I ask which of 11 crystals that contain oxygen has a minimum direct gap of 4.489 eV, within 0.200 eV, and calculate the minimum direct gap for one candidate at a time with PBEsol+D3(BJ) in GPAW. Before these calculations I relaxed the crystal structures with a different method, PBE. Each candidate's mean atomic mass is given below. These values are known before the search starts.

```
candidate   structure  mean atomic mass (u)
Ba2MgB6O12        R-3                    26
MgZnO2         Pmn2_1                    30
SiO2            Fd-3m                    20
In2Ge2O7         C2/m                    44
ZnSnO3            R32                    46
SnC2O6           C222                    27
Au2BiAsO8          C2                    67
Zn3CdO4            Cm                    47
CaSb2O6         P-31m                    42
ZnO          wurtzite                    41
SiO2         P4_12_12                    20
```

For crystals that contain oxygen, earlier results show that a smaller minimum direct gap mostly comes with a higher mean atomic mass. This guides my choice among the candidates. SiO2 (Fd-3m) comes first and gives 5.463 eV. The value exceeds the target. Next comes SnC2O6, with a higher mean atomic mass of 27 u, and it gives 1.955 eV. That is too low, so I turn to a crystal with a lower mean atomic mass: Ba2MgB6O12, whose mean atomic mass is 26 u. It gives 5.381 eV. After three runs, I have not found a suitable crystal. The results and the search rule place the mean atomic mass of the wanted crystal between 26 u and 27 u, and no candidate left untried lies in that interval. The nearest value I obtained was 5.381 eV, for Ba2MgB6O12.